# A target band gap among crystals that contain potassium

I wanted one of 11 crystals that contain potassium with a band gap of 1.452 eV, within 0.200 eV. The candidates were calculated one by one with r2SCAN in GPAW. The atomic positions and cells were relaxed with PBE first, and the calculations here were run on those structures. The mean atomic mass is already known for every candidate:

```
candidate         structure  mean atomic mass (u)
K4Ag2SbAs              Amm2                    71
KLaHf2O6              Fm-3m                    63
KZnF3      cubic perovskite                    32
K3P                P6_3/mmc                    37
K3Bi               P6_3/mmc                    82
K2Pb2SbP               P3m1                   108
K2NaFeF6              Fm-3m                    27
K2ClF                P4/mmm                    33
KNaTaNbO6                R3                    43
K3LiCr2O8             P-3m1                    25
K3Cr2CuO8             P-3m1                    29
```

The earlier results for crystals that contain potassium point to a trend: a higher mean atomic mass mostly goes along with a smaller band gap. That's what guides the choice here.

1. Starting with K3LiCr2O8, the calculated band gap is 3.111 eV.
2. That's above the target. Next is KNaTaNbO6, whose mean atomic mass is higher at 43 u, and it gives 2.678 eV.
3. That's too high, so next is a crystal with a higher mean atomic mass: KLaHf2O6, at 63 u. It gives 3.182 eV.
4. KLaHf2O6 went in the opposite direction to what the mean atomic mass suggested, so the mean atomic mass is only a rough guide. Since the result is above the target, I picked a crystal with a higher mean atomic mass, K3Bi with 82 u, and got 0.415 eV.
5. The linear estimate from the last two results is a mean atomic mass of about 75 u. K4Ag2SbAs comes closest among those left, with 71 u, and gives 1.451 eV.

It's within the tolerance, so this is the one. Total: five runs.